Calculations with PBEsol in the unnamed plane-wave code determine the isotropic strain at which the volume per atom of TiAl (P4/mmm) comes to 16.78 Å³, within 0.10 Å³. Settings other than -3, -1.5, 0, +0.5, +2 and +3 % are not available.

The first run, at 0 %, gives 15.79 Å³. With the value too low and given that a stretched lattice has more volume per atom, the next run uses +2 %. It gives 16.75 Å³. This meets the target within the tolerance, and no further runs are needed.